# Pressure as a means of adjusting the lattice parameter a of BN (zinc blende)

The aim was to find the pressure that brings the lattice parameter a of BN (zinc blende) to 3.6155 Å, within 0.0009 Å. The calculations used PBE in VASP 6.6.1. No setting other than 0, 1.5, 3 and 6 GPa is accessible to the calculations.

We started at 0 GPa and obtained 3.6256 Å. So far the result is too high. It is known that pressure usually shortens the lattice parameters. The search therefore moves to 3 GPa. There the value is 3.6160 Å. This meets the tolerance. In total, the search required two runs.